The question is which of 8 crystals that contain bismuth has an effective electron mass of 0.97 mₑ, within 0.02 mₑ. The effective electron mass is calculated with RPBE in GPAW, for one candidate at a time. Before these calculations, the structures were relaxed with PBE.

The table below lists the minimum direct gap of each candidate. These values come from earlier calculations.

| candidate | structure | minimum direct gap (eV) |
|---|---|---|
| LuAlBi2O6 | R3 | 3.2 |
| ScAl2BiO6 | R3 | 3.1 |
| TiWBi2O8 | C2 | 2.1 |
| Cs3KAg2Bi2 | Pm | 0.9 |
| Rb3BiSbCl9 | P3m1 | 2.9 |
| K3BiSbCl9 | P3m1 | 2.9 |
| Na3BiSbCl9 | P3m1 | 2.8 |
| Tl3BiSbCl9 | P3m1 | 2.8 |

Earlier results for crystals that contain bismuth show that those with a larger minimum direct gap mostly have a larger effective electron mass. This guides the choice. The first candidate is Cs3KAg2Bi2. Its effective electron mass comes out as 0.20 mₑ. The result is too low. The next candidate is Rb3BiSbCl9, with a larger minimum direct gap of 2.9 eV. It gives 1.05 mₑ. This is too high. So the next candidate should have a smaller minimum direct gap. It is Na3BiSbCl9, with a minimum direct gap of 2.8 eV. It gives 0.97 mₑ. This crystal is the one sought. The search took three runs.